### Tuning the transverse strain of WSi2 (I4/mmm) by strain along [001] under uniaxial stress

Looking for the strain along [001] under uniaxial stress that gives WSi2 (I4/mmm) a transverse strain of 0.19 % (within 0.04 %). Using PBEsol in GPAW 26.7.0. The available settings are -2, -1, +1 and +2 %. Nothing in between can be run.

Initial setting -2 %. Got 0.36 %. Value too high at this point. A crystal that is stretched in one direction usually shrinks across it, so we try +1 % next. The run gives -0.18 %. From a straight line through the last two results: about -1.1 %. Nearest setting, -1 %, gives 0.18 %. Close enough to 0.19 %. Search done after three runs.